# Setting strain along [100] under uniaxial stress so that Hf2SiGeO8 (I-4) has the wanted minimum direct gap

The aim is to find the strain along [100] under uniaxial stress at which Hf2SiGeO8 (I-4) has a minimum direct gap of 4.686 eV, to within 0.002 eV. The runs use PBEsol in VASP. Only the settings -3, -1.5, 0, +1.5 and +3 % are available, so the search is limited to these values.

We start at 0 % and get 4.624 eV. Too low so far. To learn which way to move, we add a run at -1.5 %, which gives 4.686 eV. That is within the tolerance, and the search ends after two runs.